**Screening crystals of space group R32 that contain oxygen for a target formation energy**

Target: a formation energy of -2.20 eV/atom within 0.08 eV/atom, among 9 crystals of space group R32 that contain oxygen. Each candidate is calculated in turn with r2SCAN+rVV10 in the unnamed code. The mean nearest-neighbour distance of the candidates, from earlier calculations:

| candidate | mean nearest-neighbour distance (Å) |
|---|---|
| BaGeO3 | 2.053 |
| MgHfAl2O6 | 1.900 |
| SrGeO3 | 2.019 |
| CaHfAl2O6 | 1.926 |
| SrHfAl2O6 | 1.950 |
| HfAl2PbO6 | 1.966 |
| PbGeO3 | 2.018 |
| GeSnO3 | 1.993 |
| BaHfAl2O6 | 1.988 |

Previous results for crystals of space group R32 that contain oxygen mostly pair a larger mean nearest-neighbour distance with a higher formation energy, and candidates are chosen accordingly.

The first candidate, BaGeO3, gives -2.07 eV/atom.

The value is above the target, so the next candidate has a smaller mean nearest-neighbour distance. This is SrGeO3 (2.019 Å), which gives -2.21 eV/atom.

Close enough to -2.20 eV/atom, so this is the crystal sought.